Finding the biaxial strain in the (10-10) plane that gives Ti3Nb2Al3 (P6_3/mcm) a chosen density

This section determines the biaxial strain in the (10-10) plane that brings the density of Ti3Nb2Al3 (P6_3/mcm) to 5.100 g/cm³ within 0.007 g/cm³. The calculations use PBEsol in VASP 6.6.1. The calculations cover only the settings -1.5, -0.75, 0, +0.75 and +1.5 %.

The first run, at 0 %, gives 5.027 g/cm³.

So far the value is too low. Given that stretching a crystal usually lowers its density, the search turns to -0.75 %, where the calculation yields 5.062 g/cm³.

A straight line through the two latest runs meets the target near -1.56 %. The closest setting on offer is -1.5 %. It returns 5.100 g/cm³.

The value falls within the tolerance, which concludes the search.